Which of 10 crystals that contain germanium has a bulk modulus of 165.31 GPa, within 6.00 GPa? The bulk modulus is computed one candidate at a time with PET-OMat-S in UPET. Here are the candidates with their mean nearest-neighbour distance, taken from earlier calculations:

| candidate | mean nearest-neighbour distance (Å) |
|---|---|
| Mg2Hg2GePb3As8 (C2) | 2.62 |
| MoGeO5 (Pmn2_1) | 1.84 |
| Be2GaCo4Ge (R-3m) | 2.36 |
| Pt6SiGe2 (P-6) | 2.48 |
| Zn2GeSnAs4 (I-4) | 2.51 |
| Fe2Co3Ge (P-3m1) | 2.45 |
| PdRu3Ge4 (Pm) | 2.49 |
| BeCu2GeTe4 (I-4) | 2.52 |
| Mn3Fe3Ge2 (Pmmn) | 2.46 |
| Pd4Si3Ge (Pm) | 2.47 |

Earlier results for crystals that contain germanium show that a larger mean nearest-neighbour distance mostly goes with a lower bulk modulus, which guides the choice here. First up: Zn2GeSnAs4, giving 54.43 GPa. Fell short. Next, Be2GaCo4Ge, whose mean nearest-neighbour distance is smaller at 2.36 Å, gives 199.31 GPa. Linear estimate: the target sits at a mean nearest-neighbour distance near 2.40 Å. Of the remaining candidates, Fe2Co3Ge (2.45 Å) is closest, giving 167.92 GPa. So this one matches 165.31 GPa, and the search ends here.